### Finding the biaxial strain in the (0001) plane that gives MgSe (wurtzite) a wanted mean nearest-neighbour distance

I ask at which biaxial strain in the (0001) plane the mean nearest-neighbour distance of MgSe (wurtzite) reaches 2.582 Å, within 0.002 Å, and answer it with PBEsol calculations in VASP 6.6.1. Only the settings -2, -1, 0, +1 and +2 % are open to calculation.

At -1 % the result is 2.558 Å. I next try +1 %, because the current value is too low and stretching a crystal usually moves its atoms apart. The run gives 2.579 Å.

The direction was right but the step too short. At +2 %, further on, the result is 2.583 Å. This meets the target of 2.582 Å within the tolerance, so no further run is needed.